## Identification of a crystal with a given density among crystals that contain gold

The aim is to identify, among 13 crystals that contain gold, a crystal with a density within 0.30 g/cm³ of 11.13 g/cm³. The density is obtained with PET-OMat-S in UPET for a single candidate at a time.

The following table gives the mean atomic mass of every candidate, which is available beforehand:

| candidate | structure | mean atomic mass (u) |
|---|---|---|
| Zn4CdAu2Pd | R-3m | 109.29 |
| BaZrAl4Au4 | P4mm | 112.44 |
| Ni6CuAu5 | Pmm2 | 116.71 |
| InAgAu2Sb | P3m1 | 147.68 |
| Cu2Au | cubic Laves | 108.02 |
| NaAuB2Te4 | I422 | 94.00 |
| Nb3Au | Pm-3n | 118.92 |
| ZnAu | Fd-3m | 131.18 |
| GaAuSe2 | P3m1 | 106.16 |
| Cu5Au2 | C2/m | 101.67 |
| Zn5Au | P-62m | 87.31 |
| LaMgAlAu | F-43m | 96.79 |
| InAu4Sb | R3 | 170.74 |

Within crystals that contain gold, earlier calculations show that a higher density mostly accompanies a higher mean atomic mass. Candidates are chosen with this in mind. The first calculation concerns ZnAu, and the result is 13.18 g/cm³. This is too high, so a crystal with a lower mean atomic mass is taken next: BaZrAl4Au4, whose mean atomic mass is 112.44 u. It gives 8.98 g/cm³. The last two results, joined by a straight line, suggest a mean atomic mass of about 122.03 u. Among the candidates not yet calculated, Nb3Au (118.92 u) is closest. It gives 10.96 g/cm³. The search thus ends with this crystal, whose value matches the target of 11.13 g/cm³ within the tolerance.